We set out to find which pressure gives HfSnSe2S2 (Pm) a lattice parameter b of 3.668 Å, within 0.003 Å, by calculating with PBE+D3(BJ) in VASP 6.6.1. Only certain settings are open to the calculations here, namely 0, 1, 2, 3 and 4 GPa.

We begin at 0 GPa, which yields 3.695 Å.

Because pressure usually shortens the lattice parameters, a value that is too high points towards 1 GPa. Running that setting yields 3.684 Å.

A straight line through the last two runs reaches the target at about 2.5 GPa. The nearest available setting is 2 GPa, which gives 3.669 Å.

Close enough to the target of 3.668 Å, that result ends the search.